Search among crystals of three elements for a set Young's modulus

The task is to find a Young's modulus of 280 GPa, within 7 GPa, among 14 crystals of three elements. Candidates are calculated one at a time using SevenNet-l3i5 in SevenNet.

Below is the mean nearest-neighbour distance of each candidate, as obtained in earlier calculations.

| candidate | structure | mean nearest-neighbour distance (Å) |
|---|---|---|
| NiRuGe2 | Pmn2_1 | 2.43 |
| WMoO6 | P4/mmm | 1.93 |
| RbBiF4 | R-3m | 2.42 |
| Co2Pt3Si10 | I4/mmm | 2.39 |
| ZrAlCu2 | Heusler | 2.70 |
| Y3TaO7 | Cmmm | 2.11 |
| Ga3SbAs2 | P3m1 | 2.51 |
| SrZrI2 | P-3m1 | 3.15 |
| AlIn3O6 | R3 | 2.02 |
| Sc4Ti3O12 | R-3 | 2.00 |
| Si6SnC5 | P31m | 1.85 |
| ZrHfN | Cmmm | 2.25 |
| Mg6Se5S | R3 | 2.54 |
| Zn7SeS6 | R3m | 2.37 |

Among crystals of three elements, a larger mean nearest-neighbour distance has mostly gone with a lower Young's modulus in earlier results, and the search uses this as a guide. The calculation for Co2Pt3Si10, the first candidate, yields a Young's modulus of 65 GPa. The value is short of the target, so we pick WMoO6, whose mean nearest-neighbour distance is smaller at 1.93 Å. The calculation gives 281 GPa. The result is close enough to 280 GPa, and this crystal completes the search.